## How to search films with (001) faces for a target ionisation energy

We have 11 films with (001) faces, and we want to find one with an ionisation energy of 8.609 eV, within 0.200 eV. The ionisation energy is calculated with r2SCAN in GPAW, one candidate at a time. Earlier calculations give us the band gap of every candidate. These values are collected in the following table.

| candidate | crystal structure | film | band gap (eV) |
|---|---|---|---|
| InCl(001) | Cmcm | 11.3 Å | 2.0 |
| MgO(001) | rock salt | 4.2 Å | 4.0 |
| AlN(001) | rock salt | 6.1 Å | 3.7 |
| Li4PH(001) | I4_1/a | 12.1 Å | 1.7 |
| BiPO4(001) | Cmcm | 14.4 Å | 4.4 |
| PbTe(001) | rock salt | 16.1 Å | 1.1 |
| AgReO4(001) | I4_1/a | 5.7 Å | 2.3 |
| AlSiP3(001) | Pnma | 12.1 Å | 0.7 |
| NaBF4(001) | Cmcm | 6.9 Å | 8.8 |
| BaO2(001) | I4/mmm | 13.7 Å | 2.7 |
| KSbS2(001) | C2/c | 5.8 Å | 1.7 |

When we choose among the candidates, a pattern from earlier results helps. In films with (001) faces, those with a larger band gap mostly also have a higher ionisation energy.

1. To begin, we calculate Li4PH(001) and obtain an ionisation energy of 3.453 eV.
2. Since the value is too low, a crystal with a larger band gap is chosen next. This is NaBF4(001), with 8.8 eV, and it gives 9.687 eV.
3. To bring the value down, a crystal with a smaller band gap is needed. BiPO4(001), with a band gap of 4.4 eV, gives 7.483 eV.

The search has now run its course without finding the crystal it was looking for. Based on the results and the rule we followed, the band gap of that crystal should lie between 4.4 eV and 8.8 eV. The remaining candidates all lie outside this range. For reference, the closest result was that of NaBF4(001), at 9.687 eV.